Among 13 crystals that contain arsenic, one with a band gap of 1.574 eV, within 0.040 eV, is to be found. Candidates are calculated one by one with G0W0@PBEsol in VASP 6.6.1. The atomic positions and cell shapes come from an earlier relaxation with PBEsol. To guide the search, we use the mean atomic mass of each candidate, which is already available:

```
candidate     structure  mean atomic mass (u)
Ga2AsP              R3m                 61.34
AlGa2InAs4           Pm                 72.62
Ga2AsCl          Pmn2_1                 62.45
Al2Ga2SbAs3        Fmm2                 67.49
GaAlAs2           P-4m2                 61.64
AlGaSbAs     I2_12_12_1                 73.35
Al3SbAs2           Imm2                 58.76
AlGa2SbAs2        I-4m2                 73.01
K2AuAs             Cmcm                 87.52
LiAsF6              R-3                 24.48
Al3BAs2P2          P3m1                 37.94
AlInAsP            P3m1                 61.92
Tl3AsSe3            R3m                132.14
```

We can be guided by a trend seen before in crystals that contain arsenic: those with a higher mean atomic mass mostly have a smaller band gap. We start with Tl3AsSe3. The calculation gives 0.700 eV. We are below the target, so we move to AlGaSbAs, with a lower mean atomic mass of 73.35 u. Its result is 1.226 eV. From a straight line through the last two results we estimate a mean atomic mass of 34.45 u. The nearest candidate left is Al3BAs2P2, with 37.94 u, giving 1.324 eV. The result is below the target. The next candidate should have a lower mean atomic mass, so we take LiAsF6 (24.48 u) and obtain 10.293 eV. Let us take stock. The rule behind the search, applied to the results we have, says the wanted crystal should have a mean atomic mass from 24.48 u to 37.94 u. Checking the untried candidates shows that none has a value there. The search therefore finishes without a match, and the closest result is still Al3BAs2P2's, at 1.324 eV.